**Selecting one of the crystals with the cubic perovskite structure by its mean nearest-neighbour distance**

Out of 11 crystals with the cubic perovskite structure we seek one whose mean nearest-neighbour distance is 2.18 Å to within 0.01 Å, computing the mean nearest-neighbour distance for one candidate at a time with PBEsol in VASP. For every candidate, the mean atomic mass is known in advance:

```
candidate  mean atomic mass (u)
BaIrO3                    75.51
MgCrO3                    24.86
SrVO3                     37.31
CaNbO3                    36.20
GaBiO3                    65.34
TiSnO3                    42.91
KHgBr3                    95.88
MgMnO3                    25.45
TiBiO3                    60.97
SrMnO3                    38.11
SmAgO3                    61.25
```

A guide for the search comes from earlier results for crystals with the cubic perovskite structure. Within this group, a higher mean atomic mass mostly goes with a larger mean nearest-neighbour distance.

The first run is for TiBiO3 and gives 2.12 Å.

The value is too low. We move to a higher mean atomic mass and take SmAgO3 (61.25 u), which gives 2.16 Å.

Since the value is too low, the next crystal should have a higher mean atomic mass. The choice is GaBiO3, at 65.34 u, and it yields 2.09 Å.

The rule of thumb fails for GaBiO3, whose result moved away from the target. The mean atomic mass is not all that counts, and further candidates are tried. Because the last result falls short of the target, BaIrO3 is taken next for its higher mean atomic mass of 75.51 u. Its result is 2.17 Å.

With this the search is complete. This crystal meets the target of 2.18 Å within the tolerance.